# Selecting from crystals of space group Pm-3n on the basis of lattice parameter a

To find which of 13 crystals of space group Pm-3n reaches a lattice parameter a of 5.224 Å within 0.020 Å, calculations with AM05 in VASP 6.6.1 are made candidate by candidate. Listed below is the mean atomic mass of every candidate, which is known in advance.

```
candidate,mean atomic mass (u)
NbMo3,95.2
V3Si,45.2
Nb3Al,76.4
Ta,180.9
Cr3Si,46.0
Nb3Sb,100.1
TiMo3,83.9
Nb,92.9
Nb3Sn,99.4
V3Sn,67.9
Ti,47.9
W,183.8
Nb3Bi,121.9
```

For crystals of space group Pm-3n, earlier results indicate that the lattice parameter a is mostly larger where the mean atomic mass is higher. The search uses this as a guide.

Calculated first, Ta gives 5.248 Å. Since the result is too high, the next candidate has a lower mean atomic mass. This is Nb3Bi, at 121.9 u, and it gives 5.299 Å. Contrary to the rule of thumb, Nb3Bi moved the result away from the target. The mean atomic mass therefore does not decide everything, and the search continues. With the result above the target, Nb3Sb is chosen for its lower mean atomic mass of 100.1 u. It gives 5.227 Å. Since this is within the tolerance of the target value, this crystal is the one that was looked for, found after three runs.